The aim is to identify, among 13 crystals of space group Pm, a crystal whose band gap is 6.216 eV within 0.200 eV. Calculations with HSE06 in the unnamed code are performed on one candidate at a time. Structural relaxation preceded these calculations and was performed with PBEsol. The following table lists the candidates together with their mean atomic mass, which is already known.

| candidate | mean atomic mass (u) |
|---|---|
| GdLu4Y3O12 | 65.8 |
| TaNbO5 | 50.6 |
| ZrTi2Pb3O9 | 63.5 |
| Zr2TiPdSi4 | 56.1 |
| Mg3CdO4 | 31.2 |
| GaIn3Sb2N2 | 85.7 |
| PdPt3TeS3 | 114.4 |
| Sn2Pb6TeSe5S2 | 129.2 |
| Nb3Al3N8 | 33.7 |
| Ta2NbVO10 | 47.6 |
| Li4Mg2SiGeO8 | 19.1 |
| AlIn3N4 | 53.4 |
| In6Sb3As2P | 102.9 |

Prior results for crystals of space group Pm suggest that the band gap is mostly smaller where the mean atomic mass is higher, and the search makes use of this relation.

The search begins with In6Sb3As2P, for which the calculation gives 0.000 eV. Because this value is below the target, the next calculation concerns Li4Mg2SiGeO8, whose mean atomic mass is lower, at 19.1 u. It returns 6.132 eV. The value lies within the tolerance of the target, and the crystal sought has been identified after two runs.